Among 13 films with (100) faces, the goal is an ionisation energy of 6.10 eV, within 0.08 eV. Candidates are calculated individually with LDA using SIESTA. All structures used here come from an earlier relaxation with r2SCAN.

The band gap values below come from earlier calculations, one for each candidate.

| candidate | crystal structure | film | band gap (eV) |
|---|---|---|---|
| CsAg3S2(100) | C2/m | 14.6 Å | 0.5 |
| Al2Ga3Sb4As(100) | Imm2 | 8.6 Å | 0.5 |
| Ga3Sb2P(100) | Imm2 | 4.2 Å | 1.3 |
| Ga2InSb3(100) | I-4m2 | 4.4 Å | 0.8 |
| Ba2Sr2P2O(100) | I4/mmm | 9.6 Å | 1.2 |
| ZnSiN2(100) | Pna2_1 | 10.5 Å | 2.1 |
| Al2GaInN4(100) | I-4 | 9.0 Å | 0.6 |
| SiC(100) | C2/m | 14.9 Å | 0.6 |
| Ga2SeS(100) | Pmn2_1 | 9.3 Å | 1.1 |
| Sr2HfSnO6(100) | I4/m | 11.4 Å | 2.6 |
| CuAsS(100) | Pnma | 5.6 Å | 0.4 |
| Na3BiO4(100) | I-42m | 7.9 Å | 0.7 |
| ZrO2(100) | C2/m | 12.6 Å | 4.1 |

To choose the next candidate, it helps that for films with (100) faces a larger band gap has mostly gone with a higher ionisation energy in earlier results. For the first calculation I took Ga3Sb2P(100). The result is 5.14 eV. Since the result is too low, I moved to a crystal with a larger band gap, namely ZnSiN2(100) (2.1 eV), which gives 5.60 eV. Fitting a straight line to the last two results suggests a band gap of about 3.0 eV. Among the remaining candidates, Sr2HfSnO6(100) (2.6 eV) is nearest, and it gives 6.14 eV. With this result the crystal counts as a match for 6.10 eV, and no further candidates need to be checked.